## Searching crystals with the half-Heusler structure that contain silicon for a chosen band gap

The target is a band gap of 1.307 eV, with a tolerance of 0.030 eV. There are 8 crystals with the half-Heusler structure that contain silicon to choose from. We calculate them one at a time, with G0W0@PBEsol in VASP 6.6.1. Keep in mind how the structures were prepared. They were relaxed earlier with PBEsol. Here are the candidates with their mean atomic mass. These values are known in advance.

| candidate | mean atomic mass (u) |
|---|---|
| HfPdSi | 104.3 |
| ZrPtSi | 104.8 |
| ZrPdSi | 75.2 |
| TiNiSi | 44.9 |
| TiPdSi | 60.8 |
| VCoSi | 46.0 |
| HfPtSi | 133.9 |
| TiPtSi | 90.3 |

Earlier work on crystals with the half-Heusler structure that contain silicon gives us a hint. If the mean atomic mass is higher, the band gap is mostly larger as well. We follow this hint when choosing.

We start with TiPdSi. The calculation gives 0.958 eV. The result is below what we want. We turn to TiPtSi, which has a higher mean atomic mass of 90.3 u. Its calculation gives 1.306 eV. TiPtSi is the answer. It gives 1.306 eV, which meets the target of 1.307 eV. This took two runs.